Calculations with GFN1-xTB in tblite are used to find the strain along [001] under uniaxial stress at which TiN (rock salt) has a volume per atom of 9.232 Å³, to within 0.010 Å³. The choice is limited to -3, -1.5, 0, +1.5 and +3 %, because runs were possible only at these settings.

The search begins at -3 %, and the result there is 9.079 Å³. Up to this point the value was too low. It is known that stretching a crystal usually gives it more volume, so the search moved to -1.5 % and obtained 9.124 Å³. A linear estimate from the last two runs puts the target at about +2.1 %, so the next run is at +1.5 %, the nearest setting available. It gives 9.228 Å³. This meets the target within the tolerance, which ended the search.

For reference, the runs above are listed in the table below in the order they were performed.

```
strain (%)  volume per atom (Å³)
-3                         9.079
-1.5                       9.124
1.5                        9.228
```